**Selection by Drude plasma energy within a set of crystals with the fcc structure**

Among 11 crystals with the fcc structure, the crystal with a Drude plasma energy of 10.61 eV, within 0.20 eV, was searched for by calculating candidates individually with PBE in VASP 6.6.1.

For reference, the previously calculated volume per atom of each candidate is given in the table.

| candidate | volume per atom (Å³) |
|---|---|
| Na | 36.2 |
| Pd | 15.3 |
| Ni | 10.9 |
| Sn | 28.0 |
| Ru | 13.8 |
| Au | 17.9 |
| Ag | 17.8 |
| Ca | 42.1 |
| Rh | 14.0 |
| K | 73.7 |
| Ba | 64.3 |

For crystals with the fcc structure, previous calculations indicate that those with a larger volume per atom mostly have a lower Drude plasma energy, and the next candidate was chosen on this basis. The search started with K, yielding 4.17 eV. With the result below the target, the search moved to Sn, whose volume per atom is smaller at 28.0 Å³, and obtained 10.52 eV. As the value lies within the tolerance, this is the crystal sought, found after two runs.